Target: maximum atomic spin moment of 3.7 μB ± 0.1 μB among 9 films that contain manganese. Candidates are calculated one by one with PBEsol in FLEUR.

Known densities of states near the Fermi level of the candidates, from earlier calculations:

```
candidate       crystal structure                     film  DOS within 0.2 eV of the Fermi level (states/eV per atom)
MnO(001)                rock salt                    8.7 Å                                                       0.36
Nb5Mn3Fe2(010)                  –  11 Å, Fe at the surface                                                       1.02
MnBi(11-20)             NiAs type                    6.3 Å                                                       0.53
V2MnCo(110)                P4/mmm                    4.0 Å                                                       0.96
MnFe2Pt3(110)                   –  11 Å, Mn at the surface                                                       0.81
MnAl2Co(110)                    –   8 Å, Al at the surface                                                       0.84
LaMn2Si2(101)              I4/mmm                   11.1 Å                                                       0.80
Mn3P2Te(100)                    –   8 Å, Te at the surface                                                       0.75
MnNi2Sn(110)              Heusler                    8.4 Å                                                       0.64
```

In earlier results for films that contain manganese, density of states near the Fermi level and maximum atomic spin moment mostly move in opposite directions: a higher density of states near the Fermi level goes with a smaller maximum atomic spin moment. The next candidate is chosen on that basis.

The first candidate is V2MnCo(110). Its maximum atomic spin moment comes out as 0.0 μB. Below target. Next is MnO(001), with a lower density of states near the Fermi level of 0.36 states/eV per atom: 4.2 μB. To bring the value down, MnBi(11-20) is chosen for its higher density of states near the Fermi level (0.53 states/eV per atom). Result: 3.7 μB. That is within the tolerance around the target of 3.7 μB, so this crystal is the answer. The search took three runs.